Among 9 crystals of space group P-1 that contain aluminium, a crystal is sought whose density is 2.626 g/cm³, within 0.200 g/cm³. Each candidate is calculated in turn with PBE, using VASP. Known values of the mean atomic mass for the candidates are as follows.

| candidate | mean atomic mass (u) |
|---|---|
| Al2Cu | 39 |
| Sr2AlO | 55 |
| Al2H | 18 |
| Al | 27 |
| TaAlO3 | 51 |
| AlN | 20 |
| SrAlO4 | 30 |
| TaAl2 | 78 |
| Na3AlO3 | 21 |

Earlier results for crystals of space group P-1 that contain aluminium show that those with a higher mean atomic mass mostly have a higher density. This guides the choice of candidates.

The first candidate is TaAl2, whose density comes out as 7.252 g/cm³.

The result exceeds the target, so the search turns to a lower mean atomic mass. With Al2Cu, whose mean atomic mass is 39 u, the value is 4.407 g/cm³.

The value lies above the target. The next candidate has a lower mean atomic mass: Na3AlO3, at 21 u, which gives 2.435 g/cm³.

This crystal fulfils the requirement. No further candidates are examined.